## A target band gap among crystals that contain gallium

Goal: find, among 10 crystals that contain gallium, a crystal whose band gap is 0.6 eV within 0.1 eV. Calculations use PBEsol+D3 in SIESTA, one candidate at a time.

Volumes per atom for each candidate, from earlier calculations:

```json
[
  {"candidate": "Ga3BN4 (P-43m)", "volume per atom (Å³)": 9.77},
  {"candidate": "Ga2InN3 (P6_3mc)", "volume per atom (Å³)": 12.71},
  {"candidate": "GaTe (P-6m2)", "volume per atom (Å³)": 29.65},
  {"candidate": "GaAlN2 (P-4m2)", "volume per atom (Å³)": 10.87},
  {"candidate": "GaInAs2 (P3m1)", "volume per atom (Å³)": 25.43},
  {"candidate": "MgGaInO4 (R3m)", "volume per atom (Å³)": 11.76},
  {"candidate": "Ga3SbAsP (Cm)", "volume per atom (Å³)": 23.59},
  {"candidate": "MgGaInSe4 (R3m)", "volume per atom (Å³)": 25.21},
  {"candidate": "GaInSbP (Pmm2)", "volume per atom (Å³)": 26.88},
  {"candidate": "Ga4SbAsP2 (R3m)", "volume per atom (Å³)": 22.76}
]
```

Within crystals that contain gallium, earlier results mostly pair a larger volume per atom with a smaller band gap. The selection follows this.

Starting with GaInSbP, the result is 0.0 eV. The result lies below the target, so the search moves to a smaller volume per atom. Ga3SbAsP, at 23.59 Å³, gives 0.4 eV. A linear estimate from the last two results places the target near a volume per atom of 21.95 Å³. The closest remaining candidate is Ga4SbAsP2 (22.76 Å³), which gives 0.0 eV. So the rule of thumb fails for Ga4SbAsP2, whose result moved away from the target. Other factors besides volume per atom are at work, and the search continues. With the value too low, Ga2InN3 comes next for its smaller volume per atom of 12.71 Å³, and it gives 0.6 eV. Close enough to 0.6 eV. This crystal is the one, found after four runs.